At which biaxial strain in the (010) plane does the band gap of Ga8GeSnO16 (P-1) reach 2.175 eV, within 0.010 eV? Calculations with PBEsol in Quantum ESPRESSO answer this. We can run the calculation at -3, -2, -1 and 0 % only.

The first run is at -2 %. It gives 2.338 eV. This is too high. One run does not show which way to go. So a second run is made at -1 %. It gives 2.261 eV. The last two runs give a straight line. It reaches the target at about +0.1 %. We run at 0 %, the nearest setting, and get 2.177 eV. That is close enough. The search took three runs.

All runs described above are listed here in order.

| strain (%) | band gap (eV) |
|---|---|
| -2 | 2.338 |
| -1 | 2.261 |
| 0 | 2.177 |